You vary the pressure for SrO (rock salt) until its volume per atom comes to 16.925 Å³ within 0.060 Å³. The calculations run in SIESTA with PBE. For this task, you pick your runs from 0, 2, 4, 6 and 8 GPa and from nothing else.

The first run, at 8 GPa, gives 16.229 Å³. So far the result is too low. We know that pressure lowers the volume per atom. This tells us which side to search, and the next run uses 4 GPa, which gives 16.779 Å³.

A straight line through the two latest points meets the target at roughly 2.9 GPa. At 2 GPa, the nearest setting, the result is 17.103 Å³. No setting reaches the target of 16.925 Å³. The neighbouring settings 2 GPa and 4 GPa give results on either side of it, but neither lies within the tolerance. The closer one is 4 GPa, with 16.779 Å³. A straight line between the two results crosses the target at about 3.1 GPa.